Using tblite and GFN1-xTB, we search for the strain along [11-20] under uniaxial stress at which BP (wurtzite) reaches a mean nearest-neighbour distance of 1.9667 Å within 0.0010 Å. Calculations are available only at the following settings: -3, -1.5, 0, +1.5 and +3 %.

At +3 %, the first result is 1.9810 Å. So far the result is too high. We know that stretching a crystal usually moves its atoms apart. Following that, the next run uses 0 % and yields 1.9789 Å. That step went the right way but not far enough, so the next run is at −1.5 %, further on. It gives 1.9669 Å. With this result inside the tolerance, the search ends after three runs.